# Finding the right surface energy among films that contain carbon

We look for a surface energy of 1.2 J/m², within 0.1 J/m², among 12 films that contain carbon. The surface energy is calculated with SevenNet-0 in SevenNet, one candidate at a time.

We already know the mean nearest-neighbour distance of each candidate from earlier calculations:

| candidate | crystal structure | film | mean nearest-neighbour distance (Å) |
|---|---|---|---|
| Nb2CN(11-20) | R-3m | 4.7 Å | 2.148 |
| Ti3CN2(10-10) | P-3m1 | 5.2 Å | 1.937 |
| TiNb3CN3(11-20) | R3m | 4.6 Å | 2.067 |
| NbVC2(110) | P4/mmm | 8.7 Å | 2.095 |
| ZrNbCN(11-20) | R3m | 4.8 Å | 2.169 |
| Zr2CN(100) | P4/nmm | 6.5 Å | 2.197 |
| ZrNbC2(11-20) | R-3m | 8.0 Å | 2.186 |
| Ti2C(001) | Fd-3m | 6.5 Å | 2.080 |
| Si2GeC(11-20) | P3m1 | 3.4 Å | 1.948 |
| Hf2CN4(11-20) | P-3m1 | 8.8 Å | 1.698 |
| Ti6CN5(001) | Cmmm | 6.4 Å | 2.092 |
| Nb2C(11-20) | CdI2 type | 4.7 Å | 2.124 |

Earlier results give us a rule of thumb for films that contain carbon. When the mean nearest-neighbour distance is larger, the surface energy is mostly higher too. This guides which candidate we try.

We start with Nb2C(11-20). The result is 2.7 J/m².

This is too high, so we go to a crystal with a smaller mean nearest-neighbour distance. That is Ti3CN2(10-10), with 1.937 Å. Its result is 2.7 J/m².

We are above the target. So we look for a smaller mean nearest-neighbour distance. Hf2CN4(11-20), at 1.698 Å, gives 1.2 J/m².

That is close enough to 1.2 J/m². This crystal is the one we wanted.